### A survey of crystals that contain gallium for a prescribed minimum direct gap

The search covers 16 crystals that contain gallium, of which one with a minimum direct gap of 0.78 eV, to within 0.10 eV, is required. Each candidate is calculated individually with r2SCAN in VASP 6.6.1. The geometries were not optimised in this step, having previously been relaxed with PBEsol. The following table lists the candidates together with their known mean atomic mass.

<table>
<tr><th>candidate</th><th>mean atomic mass (u)</th></tr>
<tr><td>YGaN2 (I-42d)</td><td>46.7</td></tr>
<tr><td>GaP (Pa-3)</td><td>50.3</td></tr>
<tr><td>Al4Ga4SbAs7 (Pm)</td><td>64.6</td></tr>
<tr><td>Ga3PN2 (I-4m2)</td><td>44.7</td></tr>
<tr><td>Ga2In4As5P (P3m1)</td><td>83.7</td></tr>
<tr><td>GaInSbP (P3m1)</td><td>84.3</td></tr>
<tr><td>AlGaIn3N5 (Cm)</td><td>51.1</td></tr>
<tr><td>Y2GaBN4 (Pm)</td><td>39.3</td></tr>
<tr><td>Lu2AlGaO6 (Cm)</td><td>54.3</td></tr>
<tr><td>ScAlGa2S6 (R3)</td><td>40.4</td></tr>
<tr><td>BaSrGa2As2 (Pm)</td><td>85.7</td></tr>
<tr><td>MgGaInO4 (R3m)</td><td>39.0</td></tr>
<tr><td>ScGaCu2O4 (C2/m)</td><td>38.2</td></tr>
<tr><td>GaAl3N4 (Cm)</td><td>25.8</td></tr>
<tr><td>Al2GaInN4 (P-42m)</td><td>36.8</td></tr>
<tr><td>AlGa4As5 (Imm2)</td><td>68.0</td></tr>
</table>

Previous results for crystals that contain gallium indicate that the minimum direct gap is mostly smaller where the mean atomic mass is higher. This relation informs the selection.

Lu2AlGaO6 is calculated first and gives 2.84 eV. To lower the result, the search moves to a higher mean atomic mass, selecting BaSrGa2As2 (85.7 u). The value obtained is 0.85 eV. This identifies the crystal sought, and the search concludes after two runs.